We want a crystal with a density of 4.59 g/cm³, within 0.20 g/cm³, from a list of 11 crystals that contain germanium. Method: PBE+D3(BJ), program: CP2K, one candidate per run. For guidance, the mean atomic mass of each candidate, already known:

| candidate | structure | mean atomic mass (u) |
|---|---|---|
| Li2MgGeO4 | C2/m | 21.9 |
| CdAg2GeO4 | P-3m1 | 58.1 |
| Rb2GeF6 | Fm-3m | 39.7 |
| Ge2SeS3 | Cm | 53.4 |
| GePbO4 | I4_1md | 57.3 |
| Ge3C | P3m1 | 57.5 |
| Si3GeSnC3 | P3m1 | 39.0 |
| GeSnSe4 | I-4 | 84.5 |
| SiGeSn2O8 | Imm2 | 38.8 |
| Ge2N2O | Imm2 | 37.9 |
| GeSn2Pb3 | Imm2 | 155.3 |

Earlier results for crystals that contain germanium show that those with a higher mean atomic mass mostly have a higher density, which helps pick the next candidate. Run 1 is GeSnSe4, and the density comes out as 4.95 g/cm³. The last result is above the target, so the search moves to a lower mean atomic mass. CdAg2GeO4, with 58.1 u, gives 7.43 g/cm³. That went the wrong way for CdAg2GeO4. Mean atomic mass clearly isn't the whole story, but the search goes on. Since the value exceeds the target, the next candidate is Li2MgGeO4, whose mean atomic mass is lower at 21.9 u. Its result is 4.05 g/cm³. Going by a linear estimate, the target sits at a mean atomic mass of about 27.7 u. We ran Ge2N2O (37.9 u), the closest left, and got 4.56 g/cm³. This one fits 4.59 g/cm³ within the tolerance, so the search ends here after four runs.